Search among vanadium-doped crystals for a wanted change in volume per atom

The search covers 8 vanadium-doped crystals. Sought: a change in volume per atom of −0.55 % within 0.05 %, calculated with LDA in the unnamed plane-wave code, one candidate per run. Known distance to the site's neighbours per candidate, taken from previous calculations:

```
candidate,crystal structure,defect,mean distance to neighbours (Å)
Ta2NbN3,R32,"V-doped, cell of 24 atoms",2.1688
SiGe2Sn,P3m1,"V-doped, +2% biaxial strain in the (0001) plane, cell of 36 atoms",2.4128
Hf3TaNb2N6,P3m1,"V-doped, cell of 48 atoms",2.1533
Nb3Sb,P4_2/mmc,"V-doped, −2.4% biaxial strain in the (001) plane, cell of 32 atoms",2.9755
NbCr2,cubic Laves,"V-doped, cell of 24 atoms",2.8201
WMo2C3,P-6m2,"V-doped, cell of 24 atoms",2.1491
TiTaNbC3,P3m1,"V-doped, cell of 24 atoms",2.1382
Ti,P6/mmm,"V-doped, cell of 36 atoms",2.7669
```

The choice of candidate relies on earlier results for vanadium-doped crystals, in which a larger distance to the site's neighbours mostly came with a larger change in volume per atom.

For V-doped Nb3Sb, calculated first, the result is −0.36 %.

A smaller distance to the site's neighbours should lower the result. Candidate V-doped Ti (2.7669 Å) gives −0.55 %.

This crystal is the one sought. Search complete.